# Matching a desired bulk modulus within crystals that contain tin

The aim is to identify, from 15 crystals that contain tin, a crystal whose bulk modulus equals 48.43 GPa with a tolerance of 3.00 GPa. Candidates are calculated one after another with PET-OMAD-S in UPET. The table below gives the volume per atom of each candidate, taken from previous calculations.

| candidate | structure | volume per atom (Å³) |
|---|---|---|
| Ag3Au3Sn2 | Pmm2 | 18.77 |
| Sn5Pb5Te4S6 | Cm | 27.88 |
| Sn4PbSe5 | I4/mmm | 26.72 |
| HfCdAu2Sn2 | R3m | 22.45 |
| Ge5SnPb4 | I-4 | 31.04 |
| In7Au4Sn | P-43m | 23.46 |
| Ge2SnPbBi4Te10 | P1 | 32.58 |
| Si5Sn3 | P3m1 | 24.79 |
| TiSn3Te2Se2S4 | C2/m | 25.12 |
| Si7SnC8 | Pm | 10.99 |
| ZnHgSnSe4 | I-4 | 26.74 |
| Cd2Sn2TeSe3 | P4/mmm | 25.38 |
| Si5Ge2Sn3 | R3m | 24.39 |
| GeSnPb3C3 | Cm | 20.46 |
| Si5Sn | Imm2 | 22.03 |

For crystals that contain tin, earlier data suggest that the bulk modulus is mostly lower where the volume per atom is larger, which is used to direct the search.

The first candidate, Ge5SnPb4, gives a bulk modulus of 42.82 GPa. As this falls short of the target, a crystal with a smaller volume per atom is chosen next: Sn5Pb5Te4S6, with 27.88 Å³, which gives 37.59 GPa. Sn5Pb5Te4S6 does not follow the expected trend, as its result lies further from the target. Evidently the volume per atom is not decisive on its own, and further candidates are calculated. Since the result lies below the target, the next candidate should have a smaller volume per atom. The choice is Sn4PbSe5 (26.72 Å³), giving 50.00 GPa. The target is reproduced within the tolerance, and this crystal is accordingly selected.